Which of 11 crystals that contain magnesium has an elastic constant C12 of 62.50 GPa, within 4.00 GPa? We calculated the elastic constant C12 with SevenNet-l3i5 in SevenNet, one candidate at a time.

Earlier calculations give the formation energy of every candidate. These values are listed below.

\begin{tabular}{lrr}
\hline
candidate & structure & formation energy (eV/atom) \\
\hline
MgTiN2 & P6\_3/mmc & -1.1946 \\
Mg5Te4S & R3m & -0.9490 \\
Mg2ZnCdO4 & P4mm & -1.8559 \\
Mg2GeO4 & I-42d & -2.2967 \\
Mg6Si2B & P-62m & 0.0663 \\
Mg2Pt & P6\_222 & -0.6729 \\
MgHfInC & P-6m2 & -0.3137 \\
MgCdGeSnO6 & R3 & -1.7463 \\
MgSc4ZnO8 & F-43m & -3.0945 \\
Mg2SnPCl3 & P4/mmm & -1.1112 \\
MgZnSe2 & R3m & -0.9677 \\
\hline
\end{tabular}

Among crystals that contain magnesium, a higher formation energy mostly goes with a lower elastic constant C12, according to earlier results. This trend guided the search.

The first calculation, for MgCdGeSnO6, gives 122.77 GPa.

The value is too high. The next candidate, Mg2Pt, has a higher formation energy of -0.6729 eV/atom and gives 63.04 GPa.

This is the crystal that was sought.